Finding a target band gap among crystals that contain lutetium

Calculations with PBEsol in VASP 6.6.1 are used to identify which of 13 crystals that contain lutetium has a band gap of 3.475 eV, to within 0.200 eV. They are done one candidate at a time. Earlier calculations give the mean nearest-neighbour distance for each candidate, as shown below.

| candidate | mean nearest-neighbour distance (Å) |
|---|---|
| LuAl3N4 (P3m1) | 1.92 |
| LuCuSn (P6_3mc) | 2.71 |
| Lu4Bi3P (Pm-3m) | 2.99 |
| Lu4Ag2AuPt (R-3m) | 2.95 |
| LaLu2YO6 (Pm) | 2.23 |
| CaLuScTe2Se2 (P2/m) | 2.78 |
| Lu2ScAlO6 (C2/m) | 1.97 |
| LuZrPt4 (F-43m) | 2.79 |
| LuSe (rock salt) | 2.77 |
| LuScAl2O6 (Imm2) | 1.93 |
| LuYScAlO6 (R3) | 2.01 |
| LuAlO3 (P2_1/m) | 1.97 |
| LuYSc2O6 (Imm2) | 2.10 |

In earlier results for crystals that contain lutetium, the mean nearest-neighbour distance and the band gap mostly move in opposite directions: a larger mean nearest-neighbour distance goes with a smaller band gap. This is used to select the next candidate.

Starting with LuAlO3, the band gap is found to be 3.716 eV.

The result exceeds the target. The next candidate therefore has a larger mean nearest-neighbour distance: LuYScAlO6 (2.01 Å), which gives 4.368 eV.

The calculation for LuYScAlO6 does not follow the rule of thumb, since it moved away from the target. The mean nearest-neighbour distance alone is therefore not decisive, and the search continues. Since the value lies above the target, LaLu2YO6 follows, with its larger mean nearest-neighbour distance of 2.23 Å. It yields 3.531 eV.

With this value the target of 3.475 eV is met within the tolerance, and this crystal is taken as the one sought.